Locating the biaxial strain in the (0001) plane that yields a desired volume per atom for Al4Se3S (P3m1)

We determine the biaxial strain in the (0001) plane at which Al4Se3S (P3m1) attains a volume per atom of 24.337 Å³ to within 0.040 Å³, using PET-MAD-S 1.6+D3(BJ) in UPET. Calculations are available only at -0.8, 0, +0.8 and +1.6 %.

The first run, at −0.8 %, gives 23.794 Å³.

The value obtained so far is too low. It is known that stretching a crystal usually gives it more volume, so the search moves to +0.8 % and obtains 24.359 Å³. This meets the target: at +0.8 %, the result is 24.359 Å³, after two runs.